# The biaxial strain in the (001) plane at which ZnTe (zinc blende) attains a chosen maximum zone-centre phonon frequency without LO shift

We ask at which biaxial strain in the (001) plane the maximum zone-centre phonon frequency without LO shift of ZnTe (zinc blende) reaches 166.08 cm⁻¹, within 0.60 cm⁻¹, and answer this with PBE calculations in VASP 6.6.1. Runs are available at -1.2, 0, +1.2 and +2.4 % and at no other settings.

At 0 %, the starting point, the result is 167.69 cm⁻¹.

This is too high, and a single run does not tell us which way to go, so we made a second run at +2.4 %. It gives 161.85 cm⁻¹.

A straight line through the last two runs reaches the target at about +0.7 %. The nearest available setting is +1.2 %, which gives 164.68 cm⁻¹.

We could not find a setting within the tolerance of the target. The neighbouring settings 0 % and +1.2 % give results on either side of 166.08 cm⁻¹, and +1.2 % is the closer one at 164.68 cm⁻¹. A linear estimate between them reaches the target near +0.6 %.

For reference, every run discussed so far is collected below in the order it was made.

```
strain (%)  max. phonon at Γ, no LO shift (cm⁻¹)
0                                         167.69
2.4                                       161.85
1.2                                       164.68
```